At what biaxial strain in the (001) plane does the mean nearest-neighbour distance of CuAg4PdSn2 (Pm) come to 2.851 Å, within 0.001 Å? I answered this with PET-OMat-S calculations in UPET. For this part of the report, the only settings that could be modelled were -0.75, 0, +0.75 and +1.5 %.

I started at 0 %, which gives 2.857 Å. It is known that stretching a crystal usually moves its atoms apart. As the result up to this point was too high, this pointed towards -0.75 %, which gave 2.852 Å. This is close enough to 2.851 Å to meet the tolerance, and so the search ended.